Which of the crystals that contain lead has the wanted Fermi velocity?

The task is to find, among 15 crystals that contain lead, a crystal whose Fermi velocity is 4.625 ×10⁵ m/s, to within 0.300 ×10⁵ m/s. Each candidate is calculated in turn with PBEsol in FLEUR. Before these calculations, the structures had been relaxed with another method, r2SCAN. We start from the mean atomic mass, which is known for all candidates. It is listed here:

```
candidate   structure  mean atomic mass (u)
PbSe        CsCl type                   143
GeSnPb2         P-4m2                   151
PbTe        CsCl type                   167
IrPb             R-3m                   200
HgPbTeSe          R3m                   154
ZrPbPI            R3m                   114
GePb2C            R3m                   125
PbS         CsCl type                   120
PbSb           P6/mmm                   164
ZnPbTe2          R-3m                   132
Mn3Pb      Cu3Au type                    93
Fe2CoPb         F-43m                    94
YPb3       Cu3Au type                   178
FeCo2Pb       Heusler                    95
Au3Pb           Fm-3m                   200
```

The choice is guided by earlier results for crystals that contain lead. In these, a higher mean atomic mass mostly comes with a higher Fermi velocity.

For the first candidate, FeCo2Pb, the Fermi velocity is 1.845 ×10⁵ m/s. That is too low, so the next candidate should have a higher mean atomic mass: ZnPbTe2, at 132 u. It gives 5.690 ×10⁵ m/s. A straight line through the last two results puts the target at a mean atomic mass of about 122 u. Of the remaining candidates, PbS comes nearest, with 120 u, and gives 4.509 ×10⁵ m/s. Since the result lies within the tolerance of the target, this is the crystal we were searching for.